The search covers 14 crystals of space group Pmm2 that contain oxygen and seeks a shear modulus of 24 GPa, within 3 GPa, using MACE-MPA-0+D3(BJ) in MACE for one candidate after another. The table below lists the formation energy for each candidate, taken from earlier calculations.

```
candidate,formation energy (eV/atom)
BaHf2PbO6,-3.20
Ca2ScNbO6,-3.19
CaZn3O4,-1.91
ZrHfSeO3,-2.93
BaZr2PbO6,-3.05
KLaZr2O6,-3.38
MgSn5O6,-1.64
MgSn3O4,-1.71
LiInSn2O6,-1.71
Zn2Cd2GeSnO8,-1.58
ZnSn3O4,-1.38
Li2TaNbO6,-2.70
KLaHf2O6,-3.54
SrSn2PbO6,-2.05
```

Among crystals of space group Pmm2 that contain oxygen, a higher formation energy mostly goes with a lower shear modulus, according to earlier results. The search uses this to choose candidates.

1. Starting with KLaHf2O6, the search obtains 84 GPa.
2. Too high. A candidate with a higher formation energy follows, namely MgSn3O4 at -1.71 eV/atom, and yields 15 GPa.
3. A straight line through the last two results puts the target at a formation energy of about -1.95 eV/atom. Among the remaining candidates, CaZn3O4 comes nearest (-1.91 eV/atom) and gives 26 GPa.

The search ends with CaZn3O4, which gives 26 GPa and so meets the target of 24 GPa. It took three runs.